### How the strain along [001] under uniaxial stress is chosen to give GeO2 (rutile) a wanted band gap

Here it is shown how the strain along [001] under uniaxial stress can be found at which the band gap of GeO2 (rutile) equals 3.7 eV to within 0.1 eV. Each run is a calculation with HSE06@PBE in GPAW. For the relaxation of the crystal structures, which was done before these calculations, PBE had been used. It should be kept in mind that runs are possible at -4.5, -3, -1.5 and 0 % and at no other settings.

To begin with, a calculation is made at 0 %. It gives 3.2 eV. The first run was made at an end of the range, and the value obtained was too low. Only the settings on one side therefore remain, so -1.5 % is tried next. It gives 3.4 eV. Since the last step was in the right direction but too short, the next run is made at -3 %, further along. It gives 3.5 eV. The direction of the last step was correct, but a larger change is needed. The calculation is therefore repeated at -4.5 %, and 3.7 eV is found. The target is therefore met within the tolerance, and the search ends here after four runs.